We search 10 crystals that contain iodine for a crystal with a maximum zone-centre phonon frequency without LO shift of 353 cm⁻¹, accepting deviations up to 10 cm⁻¹. Each candidate is calculated separately with PET-OMat-S+D3(BJ) in UPET. For each candidate, the volume per atom is already known from previous calculations, as the table shows.

```
candidate           volume per atom (Å³)
Cs3HI2 (P4/mmm)                   54.686
NiICl (R3m)                       23.188
BaI2 (Pnma)                       41.650
BiSbSe2I2 (Pmn2_1)                31.274
BiSbSe2I2 (P2_1/m)                31.357
Be2BiI (P3m1)                     25.191
Cd2AsI (R3m)                      33.043
LuCuAsI (P3m1)                    26.200
Mg2PI (R-3m)                      22.685
Be2AsI (P3m1)                     20.847
```

The choice of candidate follows a trend seen in earlier results for crystals that contain iodine: where the volume per atom is larger, the maximum zone-centre phonon frequency without LO shift is mostly lower.

The search starts with NiICl, whose maximum zone-centre phonon frequency without LO shift is calculated to be 238 cm⁻¹.

This is too low, so the next candidate should have a smaller volume per atom. We choose Be2AsI, whose volume per atom is 20.847 Å³, and obtain 613 cm⁻¹.

The straight line through the last two results hits the target near 22.470 Å³ in volume per atom. Of the crystals left, Mg2PI is nearest, with 22.685 Å³. It comes out at 312 cm⁻¹.

The search ends here without a match. Judging from the results so far and the rule that guided the selection, the sought crystal should have a volume per atom between 20.847 Å³ and 22.685 Å³, yet none of the untried candidates falls within that interval. The closest result was that of Mg2PI, with 312 cm⁻¹.